This entry records a search over thickness of a hydrogen-capped film with (111) faces for C (diamond). The target is a minimum direct gap of 2.782 eV, within 0.010 eV, and each run is a PBEsol calculation in GPAW 26.7.0. The available runs cover 6.2, 10.3, 14.4 and 18.5 Å and nothing in between.

Starting at 6.2 Å, I obtain 2.895 eV.
My first run used a setting at one end of the available range, and the value came out too high. That left only the settings on one side. I ran 14.4 Å next, and it gave 2.679 eV.
The target lies between the results at 6.2 Å and 14.4 Å, so I run 10.3 Å, between them. It gives 2.787 eV.
That is within the tolerance, so I ended the search here after three runs.